We search for the number of layers that brings the band gap of WSeS (Pm) to 0.6 eV ± 0.1 eV. All runs use r2SCAN+D3(BJ)-ATM in the unnamed plane-wave code. The choice of setting is limited to 1, 2, 3 and 4 layers.

We start at 2 layers. The result is 1.3 eV. Too high. A second run at 1 layer is needed to see the trend. It gives 1.8 eV.

The last step went the wrong way. The next run is at 3 layers, on the other side. It gives 1.0 eV. That moved toward the target but fell short. At 4 layers, further on, the result is 0.6 eV. This value is within the tolerance of the target. The search took four runs in total.